**The substitution energy across cadmium-doped crystals and how to locate a target value**

Among 10 cadmium-doped crystals, we look for a substitution energy of −0.80 eV, within 0.20 eV. The substitution energy of each candidate is calculated in turn, with PET-OMat-S in UPET 0.3.1. The following table gives the change in volume per atom for each candidate, as obtained in earlier calculations.

| candidate | crystal structure | defect | change in volume (%) |
|---|---|---|---|
| Ta2O5 | C2/c | Cd-doped, cell of 28 atoms | 3.68 |
| Y2ScGaN4 | R3m | Cd-doped, cell of 32 atoms | 2.19 |
| Al2Ga3InN6 | P3m1 | Cd-doped, cell of 36 atoms | 2.63 |
| CuAgHgSiSe4 | I-4 | Cd-doped, cell of 32 atoms | −0.18 |
| TiZnO3 | R-3 | Cd-doped, cell of 40 atoms | 1.91 |
| InSb | Cmcm | Cd-doped, cell of 24 atoms | −0.24 |
| Al2GaN3 | P3m1 | Cd-doped, cell of 24 atoms | 3.35 |
| Al5Ni3 | C2/m | Cd-doped, cell of 32 atoms | 1.67 |
| InCuSe2 | I-42d | Cd-doped, cell of 32 atoms | −0.30 |
| AlGa4B3N8 | Pmm2 | Cd-doped, cell of 32 atoms | 2.75 |

Among cadmium-doped crystals, a larger change in volume per atom has mostly gone with a higher substitution energy in earlier results. This tells us where to look first.

For Cd-doped TiZnO3, our first candidate, the calculation gives 0.82 eV. The result is above the target, so the next candidate should have a smaller change in volume per atom. We take Cd-doped Al5Ni3, whose change in volume per atom is 1.67 %, and get 1.22 eV. Here the rule of thumb fails: Cd-doped Al5Ni3 takes us further from the target. The change in volume per atom alone does not decide the result, but we continue. Since we are above the target, we move to a smaller change in volume per atom. The candidate is Cd-doped CuAgHgSiSe4 (−0.18 %), and it gives −0.81 eV. So this crystal fits the target within the tolerance, and we stop here.